Calculations with PBE in VASP 6.6.1 are used to find the biaxial strain in the (001) plane at which Cu3AgBr4 (P-43m) attains a density of 5.100 g/cm³, to within 0.005 g/cm³. Runs can be carried out at -2, -1, 0, +1 and +2 %, and at no other setting.

A first calculation at 0 % yields 5.079 g/cm³.
The value obtained so far is too low. Since stretching a crystal usually lowers its density, the next run uses -1 %, which gives 5.103 g/cm³.
The result therefore matches the target of 5.100 g/cm³ within the tolerance, and no further runs are needed.